Finding the strain along [001] under uniaxial stress at which Ba2ZrNbO6 (P4/mmm) reaches a target mean nearest-neighbour distance

For Ba2ZrNbO6 (P4/mmm), a mean nearest-neighbour distance of 2.248 Å is wanted, within 0.002 Å. The strain along [001] under uniaxial stress that gives it is found from PBE calculations in VASP. Runs are possible only at -4.5, -3, -1.5 and 0 %.

The search is started at -3 %. The result is 2.228 Å.

The present value is too low. The side to search is set by a known relation: stretching a crystal usually moves its atoms apart. Accordingly -1.5 % is used. It yields 2.239 Å.

A straight line through the last two runs reaches the target at about -0.3 %. The nearest available setting is 0 %. It gives 2.247 Å.

With this, the tolerance is met after three runs. No further runs are made.